This entry determines the biaxial strain in the (110) plane at which RhO2 (rutile) attains a mean nearest-neighbour distance of 1.8900 Å, within a tolerance of 0.0030 Å. The calculations use r2SCAN and were run in the unnamed code. Only the settings -4.5, -3, -1.5 and 0 % are accessible to calculation.

Starting at 0 %, one obtains 1.9459 Å.

The value obtained so far is too high. Since stretching a crystal usually moves its atoms apart, the next run is made at −1.5 %, which gives 1.9314 Å.

A straight line through the last two runs reaches the target at about −5.8 %. The nearest available setting is −4.5 %, which gives 1.8903 Å.

It agrees with the target of 1.8900 Å within the tolerance, which concludes the search.